The aim is the biaxial strain in the (001) plane giving MnCo2Ni2Pt2Ru (P4/mmm) a volume per atom of 12.67 Å³, within 0.02 Å³, found by r2SCAN calculations in the unnamed plane-wave code. The runs are restricted to -3.6, -2.4, -1.2 and 0 %.

Run one, at 0 %, gives 12.77 Å³. The result is too high, and because stretching a crystal usually gives it more volume, the correction points toward -2.4 %. The run there gives 12.56 Å³. A straight line through the last two runs reaches the target at about -1.1 %, and the nearest available setting, -1.2 %, gives 12.66 Å³. The result matches the target of 12.67 Å³ within the tolerance, so the search ends after three runs.